A search over the biaxial strain in the (010) plane for the in-plane stress of Si3Ge3N8 (C2)

At which biaxial strain in the (010) plane does the in-plane stress of Si3Ge3N8 (C2) come to 3.1 GPa, within 0.6 GPa? This is determined here with PBEsol calculations carried out in Quantum ESPRESSO. For this question, the available settings are -2, -1, +1 and +2 %. Runs at any setting in between cannot be made.

The search begins at +2 %, where the result is 6.2 GPa. So far the value is too high. Since more stretching needs more tensile stress, the next setting should lie on the side that corrects this, and -1 % was chosen. It gave -3.0 GPa.

A straight line through the last two results reaches the target at about +1.0 %. The nearest available setting is +1 %, which gives 3.1 GPa. This result lies close enough to the target, so no further runs are needed.

All runs described in this section appear in the following table, listed in the sequence in which they were made.

| strain (%) | in-plane stress (GPa) |
|---|---|
| 2 | 6.2 |
| -1 | -3.0 |
| 1 | 3.1 |